Calculations (PET-MAD-S 1.6+D3(BJ), UPET) are used to find at which pressure the lattice parameter b of Na8Ti3SnO12 (C2) equals 9.2037 Å, to within 0.0080 Å. Only the settings 0, 2, 4 and 8 GPa are available for calculation.

At 0 GPa, 9.2483 Å is obtained. Result so far: too high. It is known that pressure usually shortens the lattice parameters. Accordingly, 4 GPa was run next and gave 9.1569 Å. The last two runs, joined by a straight line, put the target near 2.0 GPa. At 2 GPa, the nearest available setting, 9.2007 Å is obtained. This meets the target of 9.2037 Å within the tolerance. No further runs were made.